**Finding a crystal with a set minimum direct gap among crystals that contain silicon**

We are looking among 12 crystals that contain silicon for one with a minimum direct gap of 2.33 eV, to within 0.30 eV. Each candidate is calculated separately with GLLB-SC in GPAW. We did not relax the structures again here. They come from an earlier relaxation with PBE.

Below is the mean atomic mass of each candidate, known before the search starts.

```
candidate	structure	mean atomic mass (u)
ZrSi2N4	Cc	29.06
SiO2	P4_12_12	20.03
Si2PbC3	Imm2	49.90
Si3Ge2	Cm	45.90
Si5Ge6Sn	P-4m2	57.91
MgZnSiGeO6	R3	28.64
SiGe	Pmma	50.36
Si3GeSnPbN8	Pm	42.49
Si2GeO6	C222	24.98
ZrZn4Si2GeN8	P1	37.10
Si2GeN4	Pm	26.40
SiC	P3m1	20.05
```

A useful guide for crystals that contain silicon: in earlier results, a higher mean atomic mass mostly came with a smaller minimum direct gap. We choose candidates with this in mind. The first candidate is Si3Ge2. Its minimum direct gap comes out as 1.23 eV. Since we fell short, we look for a lower mean atomic mass. Si3GeSnPbN8, at 42.49 u, gives 2.35 eV. This is close enough to the target of 2.33 eV, and the search ends with this crystal after two runs.